# Finding a suitable band gap among crystals that contain zinc

The aim is to find, among 8 crystals that contain zinc, a crystal whose band gap is 1.08 eV to within 0.10 eV. Candidates were calculated one after another using AM05 in SIESTA. Earlier calculations provide the mean nearest-neighbour distance for every candidate, as given in the following table.

```
candidate   structure  mean nearest-neighbour distance (Å)
MgZn3O4          Amm2                               1.9512
MnZnSeS           R3m                               2.5577
Li3Zn2SbO6       C2/m                               2.0782
Mg3ZnO4         Pm-3m                               2.1254
LuYZn17           R3m                               2.5470
ZnS            P6_3mc                               2.3197
Zn4Se3S          P3m1                               2.4161
ZnCd3S4         P-43m                               2.4271
```

In earlier results for crystals that contain zinc, crystals with a larger mean nearest-neighbour distance have mostly shown a smaller band gap. This observation is used to choose among the candidates.

Starting with MnZnSeS, the result is 0.00 eV. To raise the result, a candidate with a smaller mean nearest-neighbour distance is needed. Zn4Se3S, at 2.4161 Å, gives 1.52 eV. Linear estimate from the last two results: a mean nearest-neighbour distance of about 2.4571 Å. The closest remaining candidate is ZnCd3S4, at 2.4271 Å. It gives 1.46 eV. The value lies above the target. LuYZn17, whose mean nearest-neighbour distance is larger at 2.5470 Å, is therefore calculated next and gives 0.00 eV. With four runs completed, the search is closed without a result. The wanted crystal is expected to have a mean nearest-neighbour distance somewhere between 2.4271 Å and 2.5470 Å, according to the results and the rule followed throughout, and no untried candidate meets this condition. The closest value was 1.46 eV, found for ZnCd3S4.